Search among crystals of four elements for a target minimum direct gap

Among 14 crystals of four elements, one with a minimum direct gap of 2.23 eV ± 0.10 eV is to be found. PBE+D3 calculations in Quantum ESPRESSO are made for one candidate at a time. Prior to these calculations, the structures were relaxed with PBE.

The table below gives the known mean atomic mass of every candidate.

| candidate | structure | mean atomic mass (u) |
|---|---|---|
| Zn3Cd2Se2S3 | R3m | 68 |
| AlGaInP3 | Imm2 | 51 |
| Na7AgB4O10 | P1 | 21 |
| NaAgIBr | R3m | 84 |
| BaIn2SbP | P6_3mc | 104 |
| Na2CaOF2 | P4/mmm | 23 |
| LiSiNO | Pca2_1 | 16 |
| Li2ZnCdP2 | P-4m2 | 42 |
| Mg2GeSnO6 | R3 | 34 |
| GaInCu2O4 | P-3m1 | 47 |
| Zn4HgTeSe4 | Imm2 | 91 |
| Al4In4SbAs7 | Pm | 76 |
| AlGaInAs3 | Imm2 | 73 |
| MgCd2SnO4 | P4mm | 54 |

For crystals of four elements, earlier results indicate that the minimum direct gap is mostly smaller when the mean atomic mass is higher. This trend was applied when selecting candidates. For GaInCu2O4, the first candidate, a minimum direct gap of 0.87 eV is calculated. With the result below the target, Na7AgB4O10 is calculated next, as its mean atomic mass of 21 u is lower. This yields 2.72 eV. Following a straight line through the last two results, a mean atomic mass of about 28 u should fit. Na2CaOF2, with 23 u, is the nearest remaining and gives 2.18 eV. The search is complete at this point. The crystal sought is this one, found after three runs.